The question is at which pressure the density of Hf2Sn2TeS7 (Cm) reaches 5.77 g/cm³, within 0.04 g/cm³. I answered it with PBEsol calculations in VASP 6.6.1. Only 0, 2, 4 and 6 GPa are available as settings for the runs, so intermediate values can't be checked directly.

First run: 0 GPa, giving 5.49 g/cm³. The value so far is too low. Since pressure raises the density, the next setting to try is 4 GPa, which gave 5.99 g/cm³. The linear estimate from the last two runs is about 2.2 GPa. I used the nearest available setting, 2 GPa, and got 5.76 g/cm³. That sits within the tolerance of the target, so no further runs are needed. Total: three runs.